Finding the strain along [010] under uniaxial stress that gives TiTa2Si6 (C222) the wanted volume per atom

For TiTa2Si6 (C222), we search for the strain along [010] under uniaxial stress that gives a volume per atom of 14.00 Å³ within 0.01 Å³, calculating each setting with PET-MAD-S 1.6 in UPET. Keep in mind that calculations are available only at -3, -2, -1 and 0 %, so the answer has to be one of these settings.

At 0 %, the first calculation yields 14.10 Å³. So far the result is too high. Recall that stretching a crystal usually gives it more volume. Following that, we try −2 % next and obtain 13.90 Å³. Drawing a straight line through the last two results, we expect the target at about −1.0 %. The nearest setting we can use is −1 %, and it gives 14.00 Å³. The result lies within the tolerance, and we are done.